### Searching crystals that contain sodium for a crystal with a wanted minimum direct gap

Using GPAW 26.7.0 with LDA, we calculate the minimum direct gap of 11 crystals that contain sodium, one at a time, until one reaches 1.85 eV within 0.10 eV. The crystal structures were relaxed beforehand with PBE.

The table below gives the known mean atomic mass of every candidate.

| candidate | mean atomic mass (u) |
|---|---|
| Na2AgBi3S6 (C2/m) | 81 |
| NaLiTa2O6 (R3) | 49 |
| KNaCl2 (R-3m) | 33 |
| Na3SrYSe4 (P-43m) | 62 |
| Na2TaNbO6 (P4/m) | 42 |
| Na3BiSe3 (P2_13) | 74 |
| Na6BrCl5 (Cmmm) | 33 |
| NaBiO3 (R-3) | 56 |
| Na2CO3 (C2/m) | 18 |
| NaH6SeO6F (R3) | 15 |
| NaH6SO6F (R3) | 12 |

We are guided by a trend from earlier results for crystals that contain sodium: a higher mean atomic mass mostly comes with a smaller minimum direct gap.

Our first calculation, for NaLiTa2O6, yields 3.25 eV. To bring the value down, the search moves to a higher mean atomic mass and takes Na3BiSe3 (74 u), which gives 1.81 eV. This crystal is the one we were looking for, and the search ends here after two runs.